**Screening crystals that contain nitrogen by Young's modulus**

Among 10 crystals that contain nitrogen, which one reaches a Young's modulus of 150.24 GPa, within 9.00 GPa? We calculate the Young's modulus with PET-OMAD-S in UPET, candidate by candidate. The following table lists the formation energy of the candidates. All values come from earlier calculations.

```
candidate,structure,formation energy (eV/atom)
YAl2Ga3N6,Cm,-0.98
CuSbN2,I-42d,0.49
Zr5MoN6,P-6m2,-1.65
ZrTiN,Pmn2_1,-1.42
Pt2AsN3,P2_1,0.33
Y2Sc3In3N8,Cmm2,-1.15
ZrNbN2,P-3m1,-1.57
Ti3V2N5,R-3m,-1.65
Sc2Al3GaN6,P-1,-1.31
ZrHf4N5,Immm,-1.95
```

We know something from earlier results. In crystals that contain nitrogen, the Young's modulus is mostly lower when the formation energy is higher. The search uses this.

We calculate Ti3V2N5 first. Its Young's modulus is 381.02 GPa. The result is too high. Pt2AsN3 has a higher formation energy, namely 0.33 eV/atom. It comes out at 190.07 GPa. Above the target, so we move to a higher formation energy. CuSbN2 (0.49 eV/atom) yields 96.36 GPa. The search ends here without a match. From the results so far and the rule that guided the search, the wanted crystal should have a formation energy between 0.33 eV/atom and 0.49 eV/atom. None of the untried candidates has a formation energy in that range. The closest result was that of Pt2AsN3, at 190.07 GPa.